Electron affinity across sheets that contain selenium: finding a crystal with a set value

We are given 12 sheets that contain selenium and need one with an electron affinity of 5.56 eV, to within 0.05 eV. Candidates are calculated one by one using LDA in GPAW. Before these calculations, all structures were relaxed with a different method, PBE+D3(BJ).

Here are the candidates together with their band gap, taken from earlier calculations.

| candidate | form | band gap (eV) |
|---|---|---|
| Bi2Sb4Te6Se3 | 2 layers | 0.45 |
| BiSb3Te4Se2 | single layer | 0.63 |
| Bi2Sb2Te5Se | single layer | 0.77 |
| Hf3Se2S4 | single layer | 0.60 |
| Bi4Te4SeS | 2 layers | 0.53 |
| Sb2TeSe2 | 3 layers | 0.28 |
| ZnSe | 2 layers | 1.81 |
| TiPtSnSe6 | 3 layers | 0.41 |
| AlGaIn2Se6 | single layer | 1.04 |
| HfSe2 | 2 layers | 0.39 |
| As2Se3 | 3 layers | 0.94 |
| Zr2Se3S | 2 layers | 0.16 |

To guide the choice, we use a trend from earlier results for sheets that contain selenium: those with a larger band gap mostly have a smaller electron affinity. A first calculation on Bi2Sb4Te6Se3 returns 4.50 eV. As the value falls short of the target, the next candidate should have a smaller band gap. This is Sb2TeSe2, at 0.28 eV, which gives 5.03 eV. To bring the value up, the next candidate has a smaller band gap: Zr2Se3S (0.16 eV). It returns 5.65 eV. Here the search ends without a result. By the rule that guided it and the outcome of the three runs, the wanted band gap lies between 0.16 eV and 0.28 eV. Since none of the untried candidates falls in that interval, there is nothing left to compute. The closest value obtained was 5.65 eV, for Zr2Se3S.